# Selecting from crystals that contain arsenic by transverse speed of sound

This entry identifies which of 12 crystals that contain arsenic has a transverse speed of sound of 2.51 km/s, within 0.07 km/s. It calculates the transverse speed of sound for one candidate at a time with PET-OMat-S in UPET.

Earlier calculations give the mean nearest-neighbour distance of each candidate, as the following table lists.

| candidate | structure | mean nearest-neighbour distance (Å) |
|---|---|---|
| KSnAs | P6_3mc | 2.953 |
| Al4SbAs2P | P-42m | 2.474 |
| Al2InSbAs2 | Imm2 | 2.569 |
| GaIn5Sb5As | Cm | 2.767 |
| Ga2SbAs | P-4m2 | 2.566 |
| CaLiAlAs2 | Pmmm | 2.675 |
| Al4SbAsP2 | Cm | 2.433 |
| PtAs2 | Pa-3 | 2.476 |
| Li2Zn2AsP | R3m | 2.515 |
| Ga2In2As3N | Pm | 2.330 |
| In5Sb4As | R3m | 2.812 |
| GaAs | rock salt | 2.694 |

The search relies on a trend from earlier results for crystals that contain arsenic: where the mean nearest-neighbour distance is larger, the transverse speed of sound is mostly lower.

The first result, for Al4SbAsP2, is 3.47 km/s.

Too high. A candidate with a larger mean nearest-neighbour distance follows, namely GaAs at 2.694 Å, and yields 1.76 km/s.

A linear estimate from the last two results places the target near a mean nearest-neighbour distance of 2.580 Å. The closest candidate left is Al2InSbAs2, at 2.569 Å, which yields 2.53 km/s.

This crystal is the one the search looks for, so the search stops here.